Adjustment of share of Mg replaced by Zn to reach a chosen density for MgCN2 (R-3m)

For MgCN2 (R-3m), the share of Mg replaced by Zn is sought at which the density comes to 4.262 g/cm³, with a tolerance of 0.090 g/cm³. Each run uses LDA as implemented in SIESTA 5.4.2. The available runs are restricted to the settings 0, 33.3, 66.7 and 100 %.

A first calculation at 0 % gives 2.518 g/cm³. Because the initial run was made at the extreme setting and its value was too low, the search could continue in one direction only. At 66.7 % the value is 3.704 g/cm³.

A straight line through the last two runs reaches the target at about 98 %. The nearest available setting is 100 %, which gives 4.320 g/cm³. With this result the target of 4.262 g/cm³ is met within the tolerance, and the search ends.

For reference, the complete sequence of runs is tabulated below.

```
share replaced (%)  density (g/cm³)
0                             2.518
66.7                          3.704
100                           4.320
```